Aim: find the biaxial strain in the (001) plane at which NbGa3 (I4/mmm) has a Drude plasma energy of 2.173 eV, within 0.010 eV, using PBEsol in GPAW 26.7.0. Settings are limited to -1.5, -0.75, 0, +0.75 and +1.5 %.

Starting at 0 % gives 2.277 eV. The result is too high. To find the direction, a second run is made at −0.75 %, which gives 2.314 eV. From the last two runs, a straight line points to about +2.11 %. Running at the nearest setting, +1.5 %, gives 2.178 eV. This meets the target of 2.173 eV within tolerance, and no further runs are needed.